The target is a maximum atomic spin moment of 2.784 μB for Fe2Ni5 (C2/m), within 0.005 μB. The setting to vary is biaxial strain in the (001) plane. Each run uses revPBE in FLEUR. The structures came from an earlier relaxation. That relaxation used PBEsol. The settings at which a calculation may be performed are restricted to 0, +1.5, +3 and +4.5 %.

A first calculation at 0 % gives 2.674 μB.

The first run used a setting at one end of the range. Its result was too low. Only settings on one side remain. The next run uses +3 %. It gives 2.750 μB.

A straight line through the last two runs reaches the target at about +4.3 %. The nearest available setting is +4.5 %. It gives 2.783 μB.

This result is within the tolerance. In total the search used three runs.